The strain along [0001] under uniaxial stress is to be found at which Zn2SeS (R3m) has a minimum direct gap of 1.40 eV, within 0.01 eV. Calculations are done with PW91 in GPAW. Runs are restricted to the settings -1.2, 0, +1.2 and +2.4 %.

The search begins at 0 %, which gives 1.34 eV. This lies below the target. For a second point, the run at +2.4 % gives 1.21 eV. A straight line through the last two runs reaches the target at about -1.1 %. The nearest available setting, -1.2 %, gives 1.40 eV. The target is reached within the tolerance, and the search is stopped.

All runs described above are listed below in the order in which they were made.

\begin{tabular}{lr}
\hline
strain (\%) & minimum direct gap (eV) \\
\hline
0 & 1.34 \\
2.4 & 1.21 \\
-1.2 & 1.40 \\
\hline
\end{tabular}